### Search for the share of O replaced by N at which InCu7O4 (C2/m) reaches a given lattice parameter a

At which share of O replaced by N does the lattice parameter a of InCu7O4 (C2/m) reach 6.35 Å, within 0.02 Å? Calculations with PBEsol in VASP 6.6.1 answer this. The available settings are 0, 8.33, 12.5 and 25 %. Runs at other settings are not possible.

Starting at 25 %, the result is 6.65 Å.

Result of the first run, at the edge of the range: too high. The search therefore moves to the only side left and runs 8.33 %, obtaining 6.35 Å. The tolerance is met, which completes the search after two runs.